The search covers 9 crystals that contain oxygen and looks for a shear modulus of 41.58 GPa, allowing 2.00 GPa. Candidates are calculated singly with SevenNet-0, using SevenNet 0.13.0.

The table below lists the formation energy of each candidate, as known from earlier calculations.

| candidate | formation energy (eV/atom) |
|---|---|
| Mg2GeSnO6 (R3) | -2.1300 |
| Na2CuAgO4 (Amm2) | -0.8406 |
| Sr2TiBiO6 (P4/mmm) | -2.3935 |
| Mg2HfSiO6 (R3) | -2.9215 |
| ZrHfNb2O8 (P-4m2) | -2.8594 |
| TiGe2O6 (C2) | -2.1318 |
| CaZn2O3 (I4/mmm) | -1.8411 |
| GaAuSn2O6 (R3) | -1.2301 |
| Al2Tl2SO3 (R-3m) | -1.8321 |

The choice is guided by earlier results for crystals that contain oxygen, where the shear modulus is mostly lower when the formation energy is higher.

For Mg2HfSiO6, the first crystal calculated, the shear modulus is 82.17 GPa.

With the last result too high, Al2Tl2SO3 is chosen next for its higher formation energy of -1.8321 eV/atom. Its calculation gives 23.21 GPa.

The linear estimate from the last two results is a formation energy of about -2.1715 eV/atom. Among those left, TiGe2O6 lies closest (-2.1318 eV/atom) and gives 16.57 GPa.

The result for TiGe2O6 moved away from the target, against the rule of thumb, which shows that formation energy is not all that matters. The search continues. Since the result lies below the target, a crystal with a lower formation energy is taken next: ZrHfNb2O8, at -2.8594 eV/atom, which gives 40.88 GPa.

This crystal is therefore the one the search was looking for, and the search ends after four runs.